**Finding a crystal with a given minimum direct gap among films that contain nitrogen**

We want to find, among 8 films that contain nitrogen, one with a minimum direct gap of 0.775 eV, give or take 0.080 eV. Candidates are calculated one after another with r2SCAN in VASP.

Earlier calculations provide the mean nearest-neighbour distance for every candidate, shown here.

```
candidate       crystal structure    film  mean nearest-neighbour distance (Å)
AlBPN(11-20)                 P3m1  11.1 Å                                 1.73
Mg3BN3(110)                P4/mmm   8.7 Å                                 1.74
Al2GaN3(11-20)              P-3m1   5.8 Å                                 1.91
InN(110)              zinc blende   7.1 Å                                 2.11
SiN2(110)                    Pa-3   7.9 Å                                 1.60
AlB2N3(010)                    Cc  12.1 Å                                 1.51
CaCd2C3N6(010)               C2/m   5.3 Å                                 1.48
Si2SnN4(010)               P2_1/m   6.1 Å                                 1.72
```

In earlier work on films that contain nitrogen, the minimum direct gap has generally been smaller where the mean nearest-neighbour distance is larger, so we pick candidates with that in mind. For CaCd2C3N6(010), the first candidate, the calculated minimum direct gap is 2.862 eV. Too high, then, so we look for a larger mean nearest-neighbour distance and pick InN(110) (2.11 Å). The result is 0.807 eV. This is the crystal we were looking for, so the search ends here.